Among 15 crystals that contain silver, I look for one with a formation energy of 0.19 eV/atom, allowing 0.04 eV/atom either way. Each candidate is calculated separately with MS2 in VASP 6.6.1.

The mean atomic mass of each candidate is already known and is listed below.

| candidate | mean atomic mass (u) |
|---|---|
| Ag3Au (Cu3Au type) | 130.15 |
| AlNiCuAg (F-43m) | 64.27 |
| AlCuAgPt (F-43m) | 98.37 |
| CuAg (P4/mmm) | 85.71 |
| InAg6Sn (Fm-3m) | 110.09 |
| AgBiTe2 (P4/mmm) | 143.01 |
| Co2AgIr (P4/mmm) | 104.49 |
| Ca3Ag3BiP2 (P-6) | 79.42 |
| Al2Ag2Se3S (C2) | 67.33 |
| AgBiTe2 (R-3m) | 143.01 |
| AlAgS2 (I-42d) | 49.74 |
| Ca3Ag3AsP2 (P-6) | 64.52 |
| Al2Ag2SeS3 (C2) | 55.61 |
| AgMo (P4/nmm) | 101.91 |
| TaNbAg2O6 (R-3) | 58.56 |

Among crystals that contain silver, a higher mean atomic mass mostly goes with a higher formation energy, as earlier results show. This tells me which candidate to try.

My first calculation is for Al2Ag2SeS3, and it gives −0.76 eV/atom. Since the value is too low, I choose a crystal with a higher mean atomic mass, namely Co2AgIr at 104.49 u. Its result is 0.21 eV/atom. Co2AgIr meets the target with 0.21 eV/atom, after two runs.